Goal: the share of S replaced by P at which the lattice parameter c of Zn2CdSeS2 (Cm) reaches 9.6524 Å, within 0.0060 Å. Calculations with PET-OMat-S in UPET answer this. Runs are possible only at 0, 8.33, 12.5 and 25 %.

We start at 25 % and obtain 9.7688 Å. Since the first run, at an extreme setting, came out too high, settings on only one side are left. Next: 8.33 %, giving 9.6418 Å. Since the target falls between 8.33 % and 25 %, we try 12.5 % and get 9.6559 Å. The target, 9.6524 Å, is met within tolerance. Search complete.

Each run from this report appears below in the sequence in which it was made.

```
share replaced (%)	c (Å)
25	9.7688
8.33	9.6418
12.5	9.6559
```